Pressure as a means of fixing the volume per atom of Sc2TaNbO8 (Pnc2)

Target: a volume per atom of 11.078 Å³ ± 0.040 Å³ for Sc2TaNbO8 (Pnc2). Parameter varied: pressure. Method: r2SCAN, VASP 6.6.1. Calculations can be carried out at the following settings only: 0, 4, 8, 12 and 16 GPa.

At 0 GPa the first result is 11.584 Å³. At this stage the result is too high, and pressure lowers the volume per atom. Setting 8 GPa is therefore run next. It gives 11.185 Å³. On a linear estimate the target lies at about 10.1 GPa. Of the settings available, 12 GPa is nearest. It gives 11.010 Å³. The search ends without a match. Settings 8 GPa and 12 GPa are adjacent, and their results bracket the target of 11.078 Å³, yet both fall outside the tolerance. The closest is 12 GPa, giving 11.010 Å³. Linear interpolation between them places the target at about 10.4 GPa.